For SiGeSn (P3m1), the strain along [0001] under uniaxial stress is varied until the density is 4.591 g/cm³ within 0.007 g/cm³. Each run is a PBE calculation in GPAW. Runs are possible only at -2.4, -1.2, 0, +1.2 and +2.4 %.

A first calculation at 0 % yields 4.570 g/cm³. Stretching a crystal usually lowers its density. With the current value too low, that points to −1.2 %, which gives 4.605 g/cm³. No setting meets the target of 4.591 g/cm³. The results of −1.2 % and 0 %, neighbouring settings, lie on either side of it, but neither is within the tolerance. Closest is −1.2 %, with 4.605 g/cm³. A straight line between the two results reaches 4.591 g/cm³ at about −0.7 %.